To find the share of Na replaced by Zn giving Na2Li2TeSe (R3m) a maximum gap near the Fermi level of 2.063 eV (tolerance 0.010 eV), a series of PBEsol calculations was run in VASP 6.6.1. Runs are limited to 0, 7.14, 12.5 and 25 %.

A first calculation at 25 % yields 0.996 eV. Run 1 was made at an extreme setting. Its result falls short of the target, which leaves the settings on one side as the only candidates. 7.14 % follows and yields 2.035 eV. Direction correct, step insufficient. The next run at 0 % gives 2.070 eV. This is within the tolerance, and the search ends.